The aim was to find the strain along [100] under uniaxial stress at which the volume per atom of CsPbIBr2 (Amm2) reached 42.5 Å³, within 0.1 Å³. Each run was a PET-OMAD-S+D3(BJ) calculation in UPET 0.3.1. No runs were possible at settings other than -1.5, 0, +1.5 and +3 %.

The search began at 0 %, which gave 41.6 Å³.

At this point the result was too low. It is known that stretching a crystal usually gives it more volume, so the search moved to +3 %. This gave 42.5 Å³.

Since this lay within the tolerance, the search was complete.